To identify which of 11 films that contain germanium reaches an ionisation energy of 4.65 eV within 0.04 eV, the ionisation energy is calculated candidate by candidate with PBE as implemented in VASP. For each candidate, the mean nearest-neighbour distance obtained in earlier calculations is given in the table below.

```
candidate        crystal structure    film  mean nearest-neighbour distance (Å)
GeTe(11-20)                    R3m  12.7 Å                               2.8094
CuAgGeSe3(010)                  Cm   6.2 Å                               2.4047
ZnGeP2(110)                  I-42d   5.8 Å                               2.3157
GeSn2Te2Se(010)             P2_1/m   4.3 Å                               2.7899
Ge2SiN4(010)                P2_1/m   7.6 Å                               1.7508
MgGeP2(110)                  I-42d   4.1 Å                               2.2980
GeSnTeSe(11-20)                R3m   8.5 Å                               2.7163
GeSnTeS(11-20)                 R3m   6.3 Å                               2.5898
HfGeO4(10-10)               P6_3mc   5.2 Å                               1.7844
TiGeO4(010)                   Cmmm   9.8 Å                               1.8997
ZnGeN2(11-20)                  R3m   9.7 Å                               1.8656
```

In earlier results for films that contain germanium, crystals with a larger mean nearest-neighbour distance were mostly found to have a lower ionisation energy, and this was taken into account in choosing the next candidate.

A value of 5.86 eV is found for the first candidate, Ge2SiN4(010).

To lower the result, a crystal with a larger mean nearest-neighbour distance is selected: CuAgGeSe3(010) (2.4047 Å). Its calculation yields 5.03 eV.

Linear estimation based on the previous two results points to a mean nearest-neighbour distance of about 2.7041 Å. Accordingly, GeSnTeSe(11-20), with 2.7163 Å, is calculated next, giving 4.78 eV.

The result lies above the target. Accordingly, GeSn2Te2Se(010), whose mean nearest-neighbour distance of 2.7899 Å is larger, is calculated next and gives 4.66 eV.

This crystal meets the target within the tolerance and is thus the one being looked for.